Which of 9 crystals that contain lithium has a band gap of 0.7 eV, within 0.1 eV? To find out, I calculated the band gap with optB86b-vdW in VASP for one candidate after another. For reference, this table shows the mean nearest-neighbour distance of each candidate from earlier calculations.

\begin{tabular}{lr}
\hline
candidate & mean nearest-neighbour distance (Å) \\
\hline
Li2CN2 (I4/mmm) & 1.57 \\
Li2Ga2SiGe (P-4m2) & 2.56 \\
Li2MgZrO4 (I-4m2) & 2.10 \\
Li2GaRhO4 (P-3m1) & 1.84 \\
Li2Sn (antifluorite) & 2.84 \\
LiZn (Fd-3m) & 2.65 \\
LiAgB2S4 (I-4) & 2.08 \\
Li2AlRhO4 (P-3m1) & 1.83 \\
Li2InRhO4 (P-3m1) & 1.86 \\
\hline
\end{tabular}

I chose candidates using a trend from earlier results for crystals that contain lithium. Within this group, a larger mean nearest-neighbour distance is mostly accompanied by a smaller band gap.

I started with Li2InRhO4, whose band gap came out as 0.4 eV.

Since the result was too low, the next candidate needed a smaller mean nearest-neighbour distance. I chose Li2AlRhO4, with 1.83 Å, and got 1.3 eV.

The value lies above the target, so I went on to Li2GaRhO4, whose mean nearest-neighbour distance is larger (1.84 Å). It gave 0.7 eV.

With this result within the tolerance, the search is over after three runs, and this is the crystal I was after.